At which share of Au replaced by Ag does the volume per atom of MgAu (CsCl type) reach 18.56 Å³, within 0.02 Å³? Calculations with SevenNet-l3i5 in SevenNet 0.13.0 answer this. Runs could be performed at 0, 25, 50, 75 and 100 % and at no other settings.

The search begins at 50 %, which gives 18.28 Å³. A second run at 0 % is needed, because the value is too low and one run does not reveal which way to move. It gives 18.11 Å³. Turning in the other direction, a run at 100 % gives 18.56 Å³. That result is within the tolerance, and no further runs were needed.